Among 11 films with (110) faces, one is sought whose electron affinity is 5.169 eV, within 0.070 eV. Each candidate is calculated in turn, using HSEsol in VASP 6.6.1. These calculations start from structures relaxed with PBEsol. The following table collects known values. It lists the band gap of each candidate, as found in earlier calculations.

| candidate | crystal structure | film | band gap (eV) |
|---|---|---|---|
| CdGeAs2(110) | – | 8 Å, As at the surface | 1.1 |
| InCuSe2(110) | I-42d | 4.1 Å | 2.1 |
| ZnSnSb2(110) | I-42d | 8.9 Å | 0.5 |
| SiS2(110) | I-42d | 7.8 Å | 3.3 |
| In2SbAs(110) | – | 9 Å, Sb at the surface | 1.2 |
| In2AsN(110) | – | 9 Å, N at the surface | 0.2 |
| ZnS(110) | – | 10 Å, S at the surface | 3.6 |
| ScAlN2(110) | P4/mmm | 4.3 Å | 2.1 |
| GaAs(110) | zinc blende | 8.0 Å | 1.6 |
| In3As2P(110) | C222_1 | 11.4 Å | 1.5 |
| GaN(110) | – | 8 Å, Ga at the surface | 0.2 |

For films with (110) faces, a larger band gap mostly goes with a smaller electron affinity. The search uses this as a guide.

In3As2P(110) is the first candidate. Its electron affinity is 3.848 eV. The value is too low. So the search moves to a smaller band gap. The next candidate is In2AsN(110) (0.2 eV), which gives 5.132 eV. This crystal fits. Two runs were made in all.